The biaxial strain in the (001) plane is varied until the calculated mean nearest-neighbour distance of YRe2SiC (Cmcm) comes within 0.001 Å of 2.218 Å. All runs use PET-OMat-S in UPET. No settings other than -2, -1, 0, +1 and +2 % are accessible to calculation.

A first calculation at 0 % gives a value of 2.211 Å. At this stage the result was too low. It is known that stretching a crystal usually moves its atoms apart. Accordingly, the search moved to +2 %, where the calculated value was 2.221 Å. The straight line through the two most recent points crosses the target at about +1.4 %. A run at +1 %, the nearest available setting, gives 2.216 Å. The search ended without a matching setting. The results for +1 % and +2 %, adjacent among the available settings, bracket the target of 2.218 Å, yet both lie outside the tolerance. The nearest result, 2.216 Å, belongs to +1 %, and a straight line between the two results reaches the target at approximately +1.4 %.